The aim is to find the biaxial strain in the (0001) plane at which BaSr2Ti3O9 (P-3m1) has a mean nearest-neighbour distance of 2.138 Å, to within 0.001 Å. Calculations were performed with r2SCAN using VASP. Results exist for the settings 0, +0.75, +1.5 and +2.25 % only. Intermediate settings were not computed.

The search begins at +1.5 %, where the result is 2.142 Å. As stretching a crystal usually moves its atoms apart, and the value obtained so far was too high, the search continued with +0.75 %. The result was 2.136 Å. For this entry no available setting is accepted. The target, 2.138 Å, falls between the results at +0.75 % and +1.5 %, two neighbouring settings, and neither is within the tolerance. The closest value, 2.136 Å, comes from +0.75 %. On a straight line between the two results the target corresponds to about +1.00 %.